# Finding the share of Bi replaced by As that gives Bi2Sb2Te3Se3 (Cm) a chosen lattice parameter c

The aim is to find the share of Bi replaced by As at which the lattice parameter c of Bi2Sb2Te3Se3 (Cm) reaches 19.5917 Å, within 0.0200 Å. Calculations with PBE+D3(BJ) in VASP answer this. Runs could be carried out at 0, 25, 50, 75 and 100 % and at no other setting.

Starting at 75 %, the calculation returns 19.2197 Å.

The value falls short of the target. A second setting, 25 %, is tried to see how the result responds. It gives 19.4671 Å.

The direction was correct, but the step was too short. At 0 %, the result is 19.5787 Å.

With this result, the target of 19.5917 Å is met within the tolerance. The search is complete.